I search 10 crystals of three elements for a minimum direct gap of 2.436 eV ± 0.070 eV, calculating one candidate after another with HSE06+D3(BJ) in VASP. The crystal structures were relaxed beforehand with LDA. Known values of the mean atomic mass for the candidates:

| candidate | mean atomic mass (u) |
|---|---|
| InAlSb2 (P-4m2) | 96.33 |
| Pb4Te3Se (P-43m) | 161.32 |
| Zn2TeS (P3m1) | 72.60 |
| Cd8SeS7 (P3m1) | 75.17 |
| Cd4Te3Se (P-43m) | 113.93 |
| SrAgAs (P6_3/mmc) | 90.14 |
| NaLi2As (Heusler) | 27.95 |
| Si2GeN4 (Pm) | 26.40 |
| Cd2TeSe (P3m1) | 107.85 |
| Mg2TeS (P3m1) | 52.07 |

For crystals of three elements, earlier results show mean atomic mass and minimum direct gap mostly moving in opposite directions: a higher mean atomic mass usually means a smaller minimum direct gap. I pick candidates accordingly. My first run is for Cd2TeSe. The minimum direct gap is 1.230 eV. Below the target, so the next candidate should have a lower mean atomic mass. Zn2TeS, at 72.60 u, gives 1.338 eV. The result is below the target. Next is NaLi2As, whose mean atomic mass is lower at 27.95 u. It gives 2.818 eV. Fitting a straight line to the last two results gives a mean atomic mass of about 39.47 u. The nearest candidate left is Mg2TeS, at 52.07 u, which gives 2.459 eV. That puts it within the tolerance of the target, so this is the crystal sought, found after four runs.